At what biaxial strain in the (001) plane does the density of Mg3ZnS4 (Pm-3m) reach 3.33 g/cm³, to within 0.01 g/cm³? We answer this with calculations using PBEsol in Quantum ESPRESSO. The setting cannot be varied freely here, because results can be obtained at -2.25, -1.5, -0.75 and 0 % and at no other values.

At 0 %, the starting point, the result is 3.26 g/cm³. So far the value is too low. Since stretching a crystal usually lowers its density, the next setting should lie on the side that corrects this, and we therefore try −0.75 %, which gives 3.30 g/cm³. From a linear estimate through the last two runs, the target should lie near −1.31 %. The closest setting on offer is −1.5 %, which gives 3.33 g/cm³. Since this is close enough to the target of 3.33 g/cm³, no further runs are needed.